# Finding the pressure that gives Ba2NbInO6 (P4/mmm) a chosen mean nearest-neighbour distance

For Ba2NbInO6 (P4/mmm), what pressure gives a mean nearest-neighbour distance of 2.158 Å within 0.001 Å? Calculations with PBEsol, done in GPAW, will tell us. Runs were not possible at arbitrary settings. We could use 0, 1.5, 3 and 4.5 GPa and no others.

At 0 GPa, the starting point, the calculation yields 2.175 Å. The result so far is too high. Since pressure usually brings the atoms closer together, the next setting should lie on the side that corrects this, so we ran 3 GPa, which gave 2.164 Å. Drawing a straight line through the last two results, we expect the target near 4.6 GPa. We take the closest setting we can, 4.5 GPa, and get 2.159 Å. This meets the target within the tolerance, and the search stops here. All together, three runs were made.